Among 12 films that contain manganese, we look for one with a net spin moment per atom of 1.59 μB, within 0.06 μB. We calculate candidates one by one with r2SCAN in VASP 6.6.1. Before these calculations, we relax the crystal structures with PBE. From earlier calculations, each candidate has the following density of states near the Fermi level:

```
candidate      crystal structure                     film  DOS within 0.2 eV of the Fermi level (states/eV per atom)
MnFe2Co(110)                P4mm                    6.0 Å                                                      0.808
MnCo3(110)                  Pmmm                    8.1 Å                                                      0.787
MnNiAs(110)         half-Heusler                    6.0 Å                                                      0.398
MgMnGe(100)               P4/nmm                    9.7 Å                                                      0.438
MnFeCoPt(110)               P4mm                    6.1 Å                                                      0.538
MnFeNi2(100)               I-4m2                    7.1 Å                                                      0.700
Mn2As(001)                P4/nmm                    6.3 Å                                                      0.555
MnNi2Mo(001)                   –  11 Å, Mn at the surface                                                      1.046
Mn3Sn(0001)             P6_3/mmc                    4.3 Å                                                      0.795
MnGaGe(100)               P4/nmm                    9.9 Å                                                      0.478
MnGa(110)                 P4/mmm                   15.3 Å                                                      0.521
MnPtSb(110)         half-Heusler                    8.8 Å                                                      0.417
```

The choice follows a trend seen in earlier results for films that contain manganese. Those with a higher density of states near the Fermi level mostly have a larger net spin moment per atom.

First we calculate Mn2As(001), which gives a net spin moment per atom of 2.22 μB.

We need a lower value, so we choose MnNiAs(110), with a lower density of states near the Fermi level of 0.398 states/eV per atom. Its result is 1.35 μB.

The last two results, on a straight line, place the target at a density of states near the Fermi level near 0.441 states/eV per atom. MgMnGe(100) lies closest with 0.438 states/eV per atom and gives 1.15 μB.

Against the rule of thumb, MgMnGe(100) leaves us further from the target, which shows the limits of the density of states near the Fermi level as a guide. Since the value lies below the target, we move to a higher density of states near the Fermi level and take MnFeCoPt(110), at 0.538 states/eV per atom. It yields 2.33 μB.

We fit a straight line to the last two results and read off a density of states near the Fermi level of about 0.475 states/eV per atom. Next is MnGaGe(100), whose density of states near the Fermi level of 0.478 states/eV per atom is closest. It gives 0.99 μB.

Linear estimate: a density of states near the Fermi level of about 0.505 states/eV per atom. Among the remaining crystals, MnGa(110) (0.521 states/eV per atom) comes nearest, and its result is 1.55 μB.

This crystal meets the requirement, and we end the search.